Matching a target lattice parameter a among crystals of space group P31m

We look for a lattice parameter a of 6.213 Å, within 0.040 Å, among 9 crystals of space group P31m. Each candidate is calculated in turn with LDA in SIESTA 5.4.2.

Each candidate's mean atomic mass is known beforehand:

| candidate | mean atomic mass (u) |
|---|---|
| Ta5SiC6 | 84 |
| Nb5SiC6 | 47 |
| Al2Ga3InP3N3 | 43 |
| Hg6TeS5 | 124 |
| Mg3Zn3TeSe3S2 | 58 |
| Zn6Te5Se | 92 |
| In6AsN5 | 69 |
| Si6Ge5C | 45 |
| Zn6Te5S | 89 |

For crystals of space group P31m, earlier results suggest that mean atomic mass and lattice parameter a rise together: a higher mean atomic mass usually means a larger lattice parameter a. This is how the candidates are chosen.

The first candidate is Zn6Te5S, with a lattice parameter a of 7.260 Å. The result is too high. We move to a crystal with a lower mean atomic mass, Al2Ga3InP3N3 (43 u), which gives 6.077 Å. A linear estimate through the last two points gives a mean atomic mass of about 48 u. The remaining crystal closest to that is Nb5SiC6, at 47 u. It comes out at 6.220 Å. The result is within the tolerance. This is the crystal we were searching for.